For TaW (Cmmm), the uniaxial stress depends on the strain along [100] under uniaxial stress. The aim is a uniaxial stress of 3.2 GPa, within 0.7 GPa. We calculate it with EAM in LAMMPS. Only the settings -3, -1.5, +1.5 and +3 % can be computed. Values between them are not available.

The first setting is −1.5 %. It gives −3.5 GPa.

The current value is too low. We recall that more stretching needs more tensile stress. This points to +1.5 % as the next setting, and the calculation gives 3.3 GPa. That value falls within the tolerance, and the search stops here.